Among 8 crystals of space group Fm-3m, I looked for one with a minimum direct gap of 0.6 eV, give or take 0.1 eV. Each candidate was calculated separately with HSEsol in the unnamed plane-wave code. The crystal structures were relaxed beforehand with a different method, PBEsol.

Here are the candidates with their known mean atomic mass:

| candidate | mean atomic mass (u) |
|---|---|
| BaCaTi2O6 | 36.9 |
| La2ZrFeS6 | 61.7 |
| Cs2SnBr6 | 96.0 |
| Cs2SnI6 | 127.3 |
| Ba2ZrTiO6 | 51.0 |
| Cs2SnCl6 | 66.4 |
| Ba2HfTiO6 | 59.7 |
| Ba2NbAlO6 | 49.1 |

Among crystals of space group Fm-3m, the earlier data show mean atomic mass and minimum direct gap mostly moving in opposite directions: a higher mean atomic mass usually means a smaller minimum direct gap. The choice of candidates follows that.

Starting with Ba2ZrTiO6, the calculated minimum direct gap is 3.9 eV. Since the result is above the target, I picked a crystal with a higher mean atomic mass, Cs2SnI6 with 127.3 u, and got 0.6 eV. It's within the tolerance, so this is the one. Total: two runs.